# Finding a crystal with a set volume per atom among crystals of space group P-3m1

This search runs through 12 crystals of space group P-3m1 one by one. It stops at a volume per atom of 11.39 Å³, within 0.70 Å³. All calculations use PET-OMat-S+D3(BJ) in UPET. The mean atomic mass of all candidates is already at hand:

```
candidate    mean atomic mass (u)
Bi3Te2S                     152.4
K3NaCr2O8                    26.6
MgAl2C2                      20.5
Sb2Se3                       96.1
Rb2PtC2                      78.0
Rb2Al2Sb2O7                  44.6
Gd2SO2                       75.7
K2Al2Sb2O7                   37.5
Lu2SeS2                      98.6
Cs2Al2Sb2O7                  51.9
Bi2SeS2                     112.2
K3Cr2CuO8                    29.5
```

Earlier results cover crystals of space group P-3m1. In these, the volume per atom is mostly larger where the mean atomic mass is higher. The search uses this as a guide.

The first candidate is Gd2SO2. Its volume per atom comes out at 16.89 Å³. The result is too high. Next is Rb2Al2Sb2O7, with a lower mean atomic mass (44.6 u). It gives 18.26 Å³. The rule of thumb fails for Rb2Al2Sb2O7. The result moved away from the target. The mean atomic mass is only a partial guide. With the last value too high, MgAl2C2 is taken next, as its mean atomic mass (20.5 u) is lower. The calculation yields 11.17 Å³. This is the crystal sought. The search ends.